At what share of V replaced by Hf does the net spin moment per atom of VCo (CsCl type) reach 0.79 μB, to within 0.02 μB? We answer this with PBEsol+SOC calculations in VASP. Structural relaxation was carried out earlier with r2SCAN and not repeated for these calculations. Calculations are available only at 0, 25, 50, 75 and 100 %, so the answer has to be one of these settings.

The first run, at 75 %, gives 0.63 μB. We are below the target, but one result is not enough to fix the direction. A run at 25 % gives 0.85 μB. Drawing a straight line through the last two results, we expect the target near 39 %. We therefore run at 50 %, the closest available setting, and obtain 0.75 μB. So the search ends without a match. Between 25 % and 50 % the result passes through 0.79 μB, but neither setting lands within the tolerance. The nearer is 50 % (0.75 μB). Interpolating linearly, the target would be met at about 40 %.

The following table summarises each run in turn, from first to last.

```
share replaced (%)	net moment per atom (μB)
75	0.63
25	0.85
50	0.75
```